## Selecting one of the crystals that contain indium by its minimum direct gap

Among 14 crystals that contain indium, I searched for one whose minimum direct gap equals 0.58 eV to within 0.10 eV, using HSE06 calculations in the unnamed code, one candidate at a time. The crystal structures had been relaxed with PBE before these calculations.

For all candidates, the mean atomic mass is known beforehand. The values are listed below.

| candidate | structure | mean atomic mass (u) |
|---|---|---|
| ScAl2InN4 | P3m1 | 34 |
| Sc3In2N5 | C2/m | 43 |
| GaIn4As2P3 | I-4m2 | 77 |
| AlInO3 | R3c | 38 |
| In2WO6 | P4_2/mnm | 57 |
| InAs | zinc blende | 95 |
| AlInCdO4 | R3m | 45 |
| GaIn3As2P2 | R3m | 78 |
| In2MoO6 | P4_2/mnm | 47 |
| InBiTeS2 | Imm2 | 103 |
| InB3O6 | C2 | 24 |
| Y2ScInN4 | I-4m2 | 49 |
| Sc3GaIn2N6 | C2/m | 43 |
| InAgS2 | I-42d | 72 |

To choose among the candidates, I relied on earlier results for crystals that contain indium: in these, the minimum direct gap is mostly smaller where the mean atomic mass is higher.

1. The minimum direct gap of In2MoO6, the first candidate, is 2.23 eV.
2. To bring the result down, I turned to GaIn4As2P3, which has a higher mean atomic mass of 77 u. Its result is 0.82 eV.
3. Drawing a straight line through the two most recent results gives a mean atomic mass of roughly 82 u. I therefore calculated GaIn3As2P2 (78 u), the nearest candidate left, and obtained 0.61 eV.

This crystal is therefore the one I was looking for.